This section looks for the biaxial strain in the (100) plane that gives GaPb2SbO6 (P4/mmm) a density of 8.71 g/cm³, within 0.02 g/cm³. All runs use PBE in the unnamed plane-wave code. Calculations are available only at -2, -1, 0, +1 and +2 %.

The first run is at 0 %. It gives 8.95 g/cm³. A result that is too high calls for a change of setting. The change is chosen because stretching a crystal usually lowers its density. +2 % is taken next. It yields 8.72 g/cm³. The target of 8.71 g/cm³ is reached within the tolerance. The search ends after two runs.